Finding the thickness of a hydrogen-capped film with (10-10) faces that gives SiGe2Sn (P6_3mc) a chosen band gap

At which thickness of a hydrogen-capped film with (10-10) faces does the band gap of SiGe2Sn (P6_3mc) come to 0.40 eV? The tolerance is 0.04 eV. To answer this, I ran PBEsol calculations in GPAW 26.7.0. Results can be computed for 3.6, 7.1, 10.7 and 14.3 Å, but not for any other setting.

At 7.1 Å, the first run gives 0.69 eV.

The result is above the target. With only one run, the direction is not yet known. A second run at 10.7 Å gives 0.39 eV.

This result is within the tolerance of the target. The search ends here.